**Screening of crystals of space group Cm for a specified effective hole mass**

We require a crystal, from 11 crystals of space group Cm, whose effective hole mass is 0.474 mₑ (tolerance 0.050 mₑ). Each candidate is calculated in turn with CP2K at the LDA level. The crystal structures were relaxed beforehand with PBEsol.

The minimum direct gap of each candidate is known from earlier calculations and is listed below.

\begin{tabular}{lr}
\hline
candidate & minimum direct gap (eV) \\
\hline
Sc3AlGaN5 & 1.4 \\
B3PN2 & 1.7 \\
MgGe2PbN4 & 1.2 \\
YSc3B2N6 & 2.2 \\
Ga4InAs2P3 & 0.6 \\
Al3Ga2BN6 & 3.2 \\
Y3AlGaN5 & 1.3 \\
MgGe2SnN4 & 1.4 \\
LaYSc2O6 & 3.3 \\
Al2Ga3AsP4 & 1.7 \\
AlGa3In2N6 & 1.1 \\
\hline
\end{tabular}

Earlier results for crystals of space group Cm show that those with a larger minimum direct gap mostly have a larger effective hole mass. This guides the choice of candidates.

AlGa3In2N6 was calculated first and gives 0.357 mₑ.

The value falls short of the target. We therefore moved to Y3AlGaN5, whose minimum direct gap is larger at 1.3 eV, and obtained 0.508 mₑ.

That identifies the crystal sought. The search is complete after two runs.